### Search among crystals with the wurtzite structure for a target band gap

Among 10 crystals with the wurtzite structure, one with a band gap of 2.3 eV within 0.2 eV is sought. AM05 calculations in ABINIT treat one candidate at a time. The table lists the mean nearest-neighbour distance of every candidate, taken from earlier calculations.

```
candidate,mean nearest-neighbour distance (Å)
ZnTe,2.64
BeS,2.10
CdS,2.53
SiSn,2.59
BN,1.56
MgTe,2.80
BeTe,2.43
InN,2.16
BeO,1.64
BeSe,2.22
```

Within crystals with the wurtzite structure, earlier data link a larger mean nearest-neighbour distance with a smaller band gap in most cases. This guides the choice, and the rule is not applied beyond crystals with the wurtzite structure.

First candidate: BeO, giving 7.6 eV. Too high: the search moves to a larger mean nearest-neighbour distance, choosing SiSn (2.59 Å). The result is 0.2 eV. Drawing a straight line through the last two results gives a mean nearest-neighbour distance near 2.32 Å. BeSe, with 2.22 Å, is the closest left and gives 3.2 eV. The last two results, joined by a straight line, point to a mean nearest-neighbour distance of about 2.33 Å. Of the remaining crystals, BeTe (2.43 Å) is nearest, with 2.2 eV. This crystal is the one sought, and the search ends after four runs.